**Matching a prescribed volume per atom within a set of crystals of 5 elements**

This section seeks, among 9 crystals of 5 elements, one whose volume per atom is 23.79 Å³ within 0.50 Å³. Each candidate is calculated in turn with MACE-MPA-0 in MACE 0.3.16.

Each candidate's mean atomic mass is known in advance, as the following table shows.

| candidate | structure | mean atomic mass (u) |
|---|---|---|
| BaSrLaRuO6 | R3 | 56.09 |
| Ta3Nb4VC2N6 | Cm | 67.09 |
| Li3GaMo2As2O14 | P-1 | 29.83 |
| HfIn2Cu2SnO8 | Imm2 | 55.85 |
| BaYCuRuO5 | P4mm | 52.32 |
| AlGaInSb2As | C222 | 88.33 |
| LaScAlBiO6 | P4/n | 51.58 |
| Mg2Ge2Te3Se2S | Cm | 76.67 |
| CaCu2GeSe2S2 | C2 | 57.73 |

As earlier results for crystals of 5 elements show, those with a higher mean atomic mass tend to have a larger volume per atom, which serves as a guide in choosing candidates.

First, CaCu2GeSe2S2 is calculated, giving a volume per atom of 22.45 Å³. To bring the value up, the next candidate is Ta3Nb4VC2N6, whose mean atomic mass is higher at 67.09 u. The result is 10.87 Å³. With Ta3Nb4VC2N6, the result departs from the target rather than approaching it, so mean atomic mass does not account for everything. The search proceeds. Next comes AlGaInSb2As, chosen for its higher mean atomic mass of 88.33 u because the last result was too low, and it yields 23.91 Å³. After three runs, AlGaInSb2As is found to meet the target of 23.79 Å³ with 23.91 Å³.